This study addressed the pressure required for a volume per atom of 11.1 Å³ in ScAlBi2O6 (P4/mmm), within 0.1 Å³. The volume per atom was calculated with TPSS using VASP. Only the settings 0, 4, 8 and 16 GPa were available for the calculations.

The first run, at 0 GPa, gave 12.0 Å³. Because pressure lowers the volume per atom and the last result was too high, the search proceeded to 4 GPa. This run gave 11.7 Å³.

Since the last change was in the correct direction but too small, we continued to 16 GPa and obtained 11.1 Å³. The result was accordingly accepted as matching the target of 11.1 Å³, and the search was stopped.